Our goal was a lattice parameter a of 3.1173 Å, within 0.0007 Å, for ZrWN2 (P4/mmm). The question was which pressure gave this, and we found out by calculation with PBEsol in GPAW 26.7.0. We restricted ourselves to 0, 1.5, 3 and 4.5 GPa, because no calculations could be carried out at any other setting.

As a starting point we chose 0 GPa. The result was 3.1223 Å.

At this point the value was too high. We knew that pressure usually shortens the lattice parameters, so we chose 1.5 GPa as the next setting, on the side that this pointed to. It gave 3.1176 Å.

Since this was close enough to the target of 3.1173 Å, no further runs were needed.